### Tuning the electron affinity of GeSn (zinc blende) by thickness of a hydrogen-capped film with (110) faces

For GeSn (zinc blende), the electron affinity depends on the thickness of a hydrogen-capped film with (110) faces. This search finds the thickness of a hydrogen-capped film with (110) faces that gives an electron affinity of 3.91 eV, within 0.03 eV. The calculations are done with LDA in VASP. The calculations start from structures that had already been relaxed with PBEsol. Runs are possible only at the following settings: 4.3, 6.5, 8.6 and 10.8 Å.

The starting setting is 8.6 Å. The calculated value there is 4.02 eV.

The value is too high. One run is not enough to know which way to go. A second run at 6.5 Å provides this. It gives 3.93 eV.

The result is close enough to the target. The search finishes after two runs.